Finding a crystal with a set formation energy among crystals of space group P2/m that contain ruthenium

The target is a formation energy of −0.580 eV/atom, within 0.050 eV/atom. The candidates are 12 crystals of space group P2/m that contain ruthenium. Each run uses PBE in GPAW 26.7.0 on one candidate.

The table shows the volume per atom for each candidate. These values were obtained in earlier calculations.

```json
[
  {"candidate": "Al2RhRu", "volume per atom (Å³)": 13.57},
  {"candidate": "RuMoTe2Se2", "volume per atom (Å³)": 21.80},
  {"candidate": "CoNi2RuSi8", "volume per atom (Å³)": 13.75},
  {"candidate": "RuOsAs4", "volume per atom (Å³)": 17.28},
  {"candidate": "RuW3", "volume per atom (Å³)": 15.62},
  {"candidate": "RuMo7", "volume per atom (Å³)": 15.54},
  {"candidate": "Al5Co2Ru3", "volume per atom (Å³)": 12.90},
  {"candidate": "CoIr2RuSi8", "volume per atom (Å³)": 14.88},
  {"candidate": "Ru3WO8", "volume per atom (Å³)": 10.89},
  {"candidate": "Ti2RuMo", "volume per atom (Å³)": 15.32},
  {"candidate": "NiPtRu2", "volume per atom (Å³)": 13.61},
  {"candidate": "IrRu2WO8", "volume per atom (Å³)": 10.95}
]
```

Within crystals of space group P2/m that contain ruthenium, the formation energy is mostly higher where the volume per atom is larger. This rule from earlier results directs the search.

The first run is for Ru3WO8. It gives −1.273 eV/atom. The target is higher than this. A larger volume per atom is needed. Ti2RuMo, with 15.32 Å³, yields −0.250 eV/atom. The straight line through the last two results points to a volume per atom of about 13.89 Å³. The next candidate is CoNi2RuSi8, at 13.75 Å³. Its value is −0.371 eV/atom. A linear estimate gives about 11.04 Å³ for the volume per atom. Among the remaining crystals, IrRu2WO8 at 10.95 Å³ is nearest. It gives −1.203 eV/atom. The last two results define a straight line. It reaches the target at a volume per atom of about 13.05 Å³. Al5Co2Ru3 is nearest among those left, at 12.90 Å³, and it gives −0.610 eV/atom. The target of −0.580 eV/atom is reached within the tolerance. This crystal is the answer, found after five runs.